At which pressure does KLaHf2O6 (Fm-3m) have a lattice parameter a of 8.17 Å, to within 0.01 Å? Calculations with PBE in VASP are used to answer this. For now, the runs are limited to the settings 0, 3, 6, 9 and 12 GPa.

At 0 GPa, the first result is 8.26 Å. At present the value is too high. Physics tells us that pressure usually shortens the lattice parameters, so 3 GPa comes next. Its result is 8.21 Å. Using a straight line through the two latest results gives about 5.4 GPa, and the run at 6 GPa, the nearest setting, gives 8.17 Å. Here the result falls within the tolerance around the target 8.17 Å, and the search ends.

The table below lists every run described above, in the order in which it was made.

```
pressure (GPa)	a (Å)
0	8.26
3	8.21
6	8.17
```